Finding the right biaxial strain in the (001) plane for the in-plane stress of Mg2P2O7 (C2/m)

In this part we want to find the biaxial strain in the (001) plane at which the in-plane stress of Mg2P2O7 (C2/m) reaches −2.1 GPa, within 0.3 GPa. To answer this we ran calculations with MACE-MPA-0 in MACE. Only the settings -1.6, -0.8, +0.8 and +1.6 % were possible for the runs.

At −0.8 %, the result is −1.5 GPa. Since more stretching needs more tensile stress and our value was too high, it made sense to try −1.6 % next. That run gave −3.1 GPa. Neither −1.6 % nor −0.8 % gets within the tolerance of the target, even though −2.1 GPa lies between their results and no setting lies between them. The best we have is −0.8 % at −1.5 GPa. Interpolating linearly gives an estimate of about −1.10 %.